ZnCu2GeSe4 (I-4): finding the biaxial strain in the (001) plane that gives a chosen density

For ZnCu2GeSe4 (I-4), the density depends on the biaxial strain in the (001) plane. Runs with PBEsol in GPAW are used to find where it equals 5.71 g/cm³, within 0.01 g/cm³. Only the settings -2.25, -1.5, -0.75 and 0 % can be computed.

A first calculation at 0 % gives 5.61 g/cm³. At this stage the value is too low. Because stretching a crystal usually lowers its density, the search moves to −0.75 %. The result is 5.64 g/cm³.

A linear estimate from the last two runs puts the target near −2.50 %. We run at −2.25 %, the closest available setting, and obtain 5.71 g/cm³. This meets the target of 5.71 g/cm³ within the tolerance. The search stops after three runs.

The complete sequence of runs is given in the table that follows. Each row corresponds to one run, in chronological order.

| strain (%) | density (g/cm³) |
|---|---|
| 0 | 5.61 |
| −0.75 | 5.64 |
| −2.25 | 5.71 |